Search for the pressure that sets the elastic constant C11 of SiC (wurtzite)

For SiC (wurtzite), the pressure is sought at which the elastic constant C11 equals 552 GPa to within 5 GPa. Each run uses PBEsol in Quantum ESPRESSO. The available settings are limited to 0, 5, 10 and 20 GPa.

The first run, at 0 GPa, gives 504 GPa. Settings on only one side remain after the first run, at an extreme setting, returned a value that is too low. Running 5 GPa next gives 530 GPa. Drawing a straight line through the last two results gives about 9.2 GPa for the target. We use 10 GPa, the nearest available setting, and obtain 554 GPa. This meets the target of 552 GPa within the tolerance, and no further runs are needed.